This search looks for the biaxial strain in the (10-10) plane at which the volume per atom of Ag (hcp) comes to 17.77 Å³, within 0.03 Å³, using optB88-vdW in SIESTA. The search is limited to the settings -1.2, 0, +1.2 and +2.4 %.

At 0 %, the first calculation yields 17.56 Å³. The value so far is too low. Since stretching a crystal usually gives it more volume, the search moves to +2.4 %, which gives 17.92 Å³. From a linear estimate on the last two points, the target lies at about +1.4 %. The run at the nearest setting, +1.2 %, gives 17.75 Å³. This lies within the tolerance of the target, so the search ends here.